## Tuning the lattice parameter b of YScSi2O7 (C2) by share of O replaced by N

At which share of O replaced by N does the lattice parameter b of YScSi2O7 (C2) reach 8.810 Å, within 0.006 Å? I answer this question with calculations using SevenNet-0 in SevenNet 0.13.0. Calculations are available only at the following settings: 0, 4.76, 7.14 and 14.29 %.

The run at 14.29 %, with which I began, gives 8.956 Å. I began at one end of the range of settings, and the result there was too high. All remaining candidates lie on the opposite side, so the second run uses 7.14 %. It gives 8.855 Å. Drawing a straight line through the two most recent points, I expect the target at about 4.0 %. The nearest setting I can use is 4.76 %, giving 8.825 Å. The last step went in the right direction but not far enough, so I moved further, to 0 %. This gives 8.793 Å. The search ends without a setting that satisfies the tolerance. I find the target of 8.810 Å enclosed by the results of the neighbouring settings 0 % and 4.76 %, yet both miss it by too much. The closest result is 8.825 Å, for 4.76 %. Interpolating linearly between the two, I estimate that the target would be reached at about 2.5 %.